This search goes through 14 crystals of three elements to find one with an effective electron mass of 0.301 mₑ, within 0.020 mₑ. Candidates are calculated one by one with PBE, using GPAW. The structures used here are not relaxed with the same method. They were relaxed earlier with rev-vdW-DF2.

Before choosing, we collect what is already known. Earlier calculations provide the band gap for each candidate:

| candidate | band gap (eV) |
|---|---|
| MoTeSe (P6_3mc) | 0.66 |
| Ge3SnSe4 (Cc) | 0.69 |
| Ge3SnSe4 (P-1) | 0.67 |
| Ge4Se3S (Cc) | 0.72 |
| Sn3Se5S (P3m1) | 0.51 |
| Ge2As2Te5 (P-3m1) | 0.31 |
| LiBiO2 (P4mm) | 1.52 |
| Ge3SnCl8 (P-6m2) | 2.02 |
| Sc4GeTe7 (P-3m1) | 0.42 |
| ZnGeO2 (Cmc2_1) | 1.32 |
| Ge2NF (Pmn2_1) | 0.63 |
| Na2ICl (Amm2) | 3.14 |
| Al2PN (P-6m2) | 0.41 |
| LiAsO2 (P4mm) | 1.29 |

Earlier results for crystals of three elements show that those with a larger band gap mostly have a larger effective electron mass. This rule guides the choice of the next candidate.

First, MoTeSe is calculated. The result is an effective electron mass of 0.545 mₑ. This is too high, so the next candidate should have a smaller band gap. We take Ge2As2Te5, whose band gap is 0.31 eV. It gives 0.079 mₑ. Linear estimate: a band gap of about 0.48 eV. Nearest candidate left: Sn3Se5S, with 0.51 eV. Result: 0.298 mₑ. This result is within the tolerance, so this is the crystal being sought.